At which share of As replaced by Sb does the formation energy of Al3GaAs3P (Pm) come to -0.42 eV/atom, within 0.01 eV/atom? Calculations with PBEsol, run in VASP, are used to find out. Runs can be carried out at 0, 33.3, 66.7 and 100 %, and nowhere in between.

The first run, at 66.7 %, gives -0.25 eV/atom.

The result exceeds the target, and a second point is needed to see which way to go. At 0 % the value is -0.42 eV/atom.

As this is within the tolerance around the target, the search ends.